Finding the strain along [001] under uniaxial stress at which Au2P3 (C2/m) reaches a set density

The question is at which strain along [001] under uniaxial stress the density of Au2P3 (C2/m) comes to 8.36 g/cm³, within 0.01 g/cm³. The runs use r2SCAN in VASP. The available settings are 0, +1.5, +3 and +4.5 %. No other setting can be run.

The first run, at 0 %, gives 8.44 g/cm³. Result so far: too high. From physics, stretching a crystal usually lowers its density. The search therefore continues with +3 %, which gives 8.36 g/cm³. The target 8.36 g/cm³ is met within the tolerance. The search ends here.